The task is to find the strain along [100] under uniaxial stress at which GaSeBr7 (Pc) has an effective electron mass of 1.60 mₑ, to within 0.03 mₑ. The effective electron mass is calculated with r2SCAN+D3(BJ) in VASP 6.6.1. Keep in mind that the crystal can be computed at -1, 0, +1 and +2 % only.

The first run, at 0 %, gives 1.68 mₑ. The value lies above the target, but from one run we cannot tell which way to move. A run at +1 % gives 1.82 mₑ.

A straight line through the last two runs reaches the target at about -0.6 %. The nearest available setting is -1 %, which gives 1.58 mₑ. This meets the target of 1.60 mₑ within the tolerance, and the search ends.